This search looks for the biaxial strain in the (001) plane that brings the mean nearest-neighbour distance of ZnSe (zinc blende) to 2.4447 Å, to within 0.0008 Å, using PBEsol calculations in ABINIT. The set of permitted settings is limited to 0, +0.75, +1.5 and +2.25 %.

Starting at 0 %, the run returns 2.4400 Å. It is known that stretching a crystal usually moves its atoms apart. As the value so far is too low, +1.5 % is the appropriate next setting. It yields 2.4500 Å. The linear estimate from the last two runs is about +0.71 %. The run at +0.75 %, the closest available setting, gives 2.4450 Å. The result matches the target 2.4447 Å within the tolerance, so no further runs are needed.